The task is to find, among 8 crystals with the Heusler structure that contain gold, a crystal whose volume per atom is 16.4 Å³, with a tolerance of 0.3 Å³. Each candidate is calculated in turn using r2SCAN in GPAW.

For each candidate we already know the mean atomic mass, as listed below.

```
candidate	mean atomic mass (u)
HfAu2Sn	173
ScAuPb2	164
CuAu2Sn	144
MgAg2Au	109
LiGa2Au	86
RbKAu2	130
TiNi2Au	91
MnAlAu2	119
```

Since earlier results for crystals with the Heusler structure that contain gold show the volume per atom mostly to be larger when the mean atomic mass is higher, the candidates are chosen with this in mind.

First, ScAuPb2 is calculated, giving 24.0 Å³. Since the value exceeds the target, the next candidate should have a lower mean atomic mass. This is MnAlAu2, at 119 u, which yields 16.3 Å³. Since this agrees with 16.4 Å³, the crystal sought has been found, after two runs.